The question here is which of 11 crystals that contain aluminium has an effective hole mass of 0.13 mₑ, within 0.02 mₑ. The effective hole mass was calculated with PBEsol in VASP 6.6.1, for one candidate at a time.

The following table lists the minimum direct gap of each candidate, taken from earlier calculations.

\begin{tabular}{lrr}
\hline
candidate & structure & minimum direct gap (eV) \\
\hline
ScAl2InN4 & Imma & 1.8 \\
Al2GaInN4 & P-6m2 & 1.7 \\
YAlN2 & Pmmn & 0.9 \\
Al3GaSb2As2 & Pmm2 & 0.5 \\
Al2CuAuSe4 & I-4 & 0.5 \\
AlGa4As5 & Imm2 & 0.6 \\
ScAl2GaN4 & P2/m & 1.8 \\
AlGa5As3P3 & Pmm2 & 1.3 \\
Al3Ga2InAs2P4 & P1 & 1.4 \\
TaAl2PO8 & P2 & 3.5 \\
AlGa2As3 & P-4m2 & 0.8 \\
\hline
\end{tabular}

For crystals that contain aluminium, earlier results indicate that the effective hole mass is mostly larger where the minimum direct gap is larger. The choice of candidates follows this trend.

The first candidate is AlGa4As5, whose effective hole mass comes out as 0.09 mₑ.

The value lies below the target. A crystal with a larger minimum direct gap is therefore next: AlGa2As3, whose minimum direct gap is 0.8 eV. It gives 0.12 mₑ.

The search is complete: this is the crystal being looked for.